Calculations with HSE06 in VASP 6.6.1, one candidate at a time, are to find which of 13 crystals of space group Imm2 has a band gap of 3.62 eV within 0.10 eV. The geometries come from an earlier relaxation with PBEsol. The mean atomic mass of each candidate is already known and is listed below.

```
candidate	mean atomic mass (u)
ZrSiGeSnO8	37
Sr6GeSnO2	75
Sc2Al2GaN5	28
Al3SbP2	44
Ge3Pb5O8	86
Ga3SbP2	65
AlIn4Sb5	110
B3SbP2	36
HfTiSi2O8	34
MgHg2Te2Se	127
In3SbP2	88
CsK3Ag4O4	62
Hg3Pb2Te4Se	161
```

For crystals of space group Imm2, earlier results show that a higher mean atomic mass mostly goes with a smaller band gap, and this guides the choice.

For Hg3Pb2Te4Se, the first candidate, the band gap comes out as 0.94 eV.

The result is too low, which points to a lower mean atomic mass. The next candidate is therefore Sr6GeSnO2, with a mean atomic mass of 75 u, and it gives 0.38 eV.

Against expectation from the mean atomic mass, the result for Sr6GeSnO2 lies further from the target. Further candidates follow. Since the result is too low, Sc2Al2GaN5 is taken next, with its lower mean atomic mass of 28 u. It gives 3.68 eV.

This crystal matches the target, and the search ends here.